The question is which of 9 crystals of space group Fddd has a shear modulus of 182.56 GPa, within 4.00 GPa. I answer it by calculating the candidates one after another with PBE in the unnamed code. Earlier calculations already provide the mean nearest-neighbour distance of each candidate. I list these values here.

| candidate | mean nearest-neighbour distance (Å) |
|---|---|
| Al2Ru | 2.59 |
| YHO | 2.23 |
| K2Au2GeSe4 | 2.66 |
| ZrSi2 | 2.66 |
| RuB2 | 2.03 |
| LiAuTe | 2.70 |
| LaHO | 2.41 |
| InHO | 2.05 |
| ScHO | 2.06 |

Earlier results for crystals of space group Fddd show that those with a larger mean nearest-neighbour distance mostly have a lower shear modulus, and I used this to guide my choice.

I started with K2Au2GeSe4. Its shear modulus comes out as 6.69 GPa. The value is below the target. I therefore chose RuB2, with its smaller mean nearest-neighbour distance of 2.03 Å, and got 182.79 GPa. With this result, I have found the crystal I was looking for, after two runs.